**Biaxial strain in the (001) plane as a control on the mean nearest-neighbour distance of InN (rock salt)**

Calculations with SevenNet-l3i5 in SevenNet 0.13.0 are used to determine the biaxial strain in the (001) plane at which InN (rock salt) has a mean nearest-neighbour distance of 2.3086 Å, to within 0.0040 Å. Calculations are available only at the following settings: -2.4, -1.6, -0.8 and 0 %.

The search opens with a run at -1.6 %, which gives 2.3176 Å.

The current value is too high, and the physics offers a clear guide here: stretching a crystal usually moves its atoms apart. Following this, the search turns to -2.4 %, where the value is 2.2988 Å.

The settings -2.4 % and -1.6 % are neighbours in the available range, and the target of 2.3086 Å lies between their results, yet neither result falls within the tolerance. The closest is -1.6 %, with 2.3176 Å. A straight line between the two results would reach the target at about -1.98 %.